It is to be determined which of 14 crystals that contain ruthenium reaches a density of 14.966 g/cm³, with a tolerance of 0.300 g/cm³. The calculations are run one candidate at a time in SevenNet, with SevenNet-l3i5.

Known values of mean atomic mass for all candidates are given in the following table.

```json
[
  {"candidate": "Co2RuSi6 (P-3m1)", "mean atomic mass (u)": 43},
  {"candidate": "PtRu2 (P6_3/mmc)", "mean atomic mass (u)": 132},
  {"candidate": "Sr2RuS2O2 (Imm2)", "mean atomic mass (u)": 53},
  {"candidate": "NiRuSi2 (P2_1)", "mean atomic mass (u)": 54},
  {"candidate": "NbAgRu2 (Heusler)", "mean atomic mass (u)": 101},
  {"candidate": "RuTe2 (Pa-3)", "mean atomic mass (u)": 119},
  {"candidate": "PtRu3SiGe3 (Pm)", "mean atomic mass (u)": 93},
  {"candidate": "Ti2CoCu2Pt2Ru (Pmmm)", "mean atomic mass (u)": 97},
  {"candidate": "Ce2AlRuO6 (P4/mmm)", "mean atomic mass (u)": 50},
  {"candidate": "K4IrRuO6 (C2)", "mean atomic mass (u)": 45},
  {"candidate": "RuWCN (P6_3mc)", "mean atomic mass (u)": 78},
  {"candidate": "SrRuO3 (I4/mcm)", "mean atomic mass (u)": 47},
  {"candidate": "CaRuPbBiO6 (F-43m)", "mean atomic mass (u)": 65},
  {"candidate": "RuMoCN (P6_3mc)", "mean atomic mass (u)": 56}
]
```

The candidates were chosen with the help of a trend seen in earlier results for crystals that contain ruthenium: where the mean atomic mass is higher, the density is mostly higher as well.

First, NiRuSi2 is tried, giving 7.255 g/cm³. Too low a value is found, so the search moves to a higher mean atomic mass. For PtRu2, with 132 u, 15.169 g/cm³ is obtained. With this, the sought crystal is found, and no further candidates were calculated.